Which of 9 crystals that contain silver has a minimum direct gap of 2.40 eV, within 0.08 eV? The minimum direct gap is calculated for one candidate at a time with HSE12s in VASP 6.6.1. Prior to these calculations, all structures were relaxed using r2SCAN. For all candidates, the mean atomic mass is available in advance, as follows.

```
candidate  structure  mean atomic mass (u)
Al2AgAuO4      P-6m2                  52.9
SrAg2Te2       P-3m1                 111.7
Al2CuAgO4      P-6m2                  36.2
LiAl2AgO4      P-6m2                  29.1
AgBO2          I-42d                  37.7
SrAg2Se2       P-3m1                  92.3
AgGaS2         I-42d                  60.4
GaAgTe2        I-42d                 108.2
SrAg2S2        P-3m1                  73.5
```

Earlier results for crystals that contain silver show that those with a higher mean atomic mass mostly have a smaller minimum direct gap. This relation guides the choice of the next candidate.

The first result, for SrAg2S2, is 1.97 eV. The result is too low, so a crystal with a lower mean atomic mass is taken next: AgGaS2, with a mean atomic mass of 60.4 u. It gives 2.43 eV. This candidate satisfies the target within the tolerance, which completes the search after two runs.